## Required biaxial strain in the (001) plane for a given in-plane stress of Mg2ZnCdO4 (P4/mmm)

The question is at which biaxial strain in the (001) plane the in-plane stress of Mg2ZnCdO4 (P4/mmm) reaches -5.3 GPa, within 0.9 GPa. I answer it with LDA calculations in VASP 6.6.1. I can run the calculation at -3, -1.5, +1.5 and +3 % and at no other setting.

A first calculation at +3 % yields 7.3 GPa.

It is known that more stretching needs more tensile stress. The value I have is too high, so I stepped to -1.5 % on the appropriate side and obtained -5.0 GPa.

The result is within tolerance of the target, so no further runs are needed. Total: two runs.